# Search over biaxial strain in the (001) plane for a target mean nearest-neighbour distance of Zr2VRu3Si3 (Amm2)

For Zr2VRu3Si3 (Amm2), the biaxial strain in the (001) plane is varied until the mean nearest-neighbour distance comes to 2.531 Å within 0.002 Å. Method: PBE, program: Quantum ESPRESSO 7.5. Runs are possible only at the following settings: -2.4, -1.2, 0, +1.2 and +2.4 %.

Starting at 0 %, a value of 2.528 Å is found.

The value so far is too low. Since stretching a crystal usually moves its atoms apart, the next setting was taken on the side this indicates: +1.2 %, which gave 2.536 Å. The target of 2.531 Å is bracketed by the results for 0 % and +1.2 %, and these settings are neighbours, but both results are outside the tolerance. The search therefore ends without a setting. The closest result is 2.528 Å, obtained with 0 %. A straight line between the two results gives about +0.5 %.